For Li2TaNbO6 (R-3), the task is to find the biaxial strain in the (10-10) plane at which the in-plane stress comes to -2.83 GPa, give or take 0.60 GPa. The runs were done with MACE-MPA-0 in MACE. Since the calculations can only be done at -2, -1, +1 and +2 %, the question really comes down to which of these settings gets closest.

The first run, at +2 %, gives 5.86 GPa.

The current result is too high, and more stretching needs more tensile stress. Putting those two together, the next setting to try was +1 %. It gave 2.97 GPa.

The last two points, joined by a straight line, hit the target at about -1.0 %. The nearest setting to that is -1 %, which comes out at -3.04 GPa.

This result is within the tolerance, which ends the search.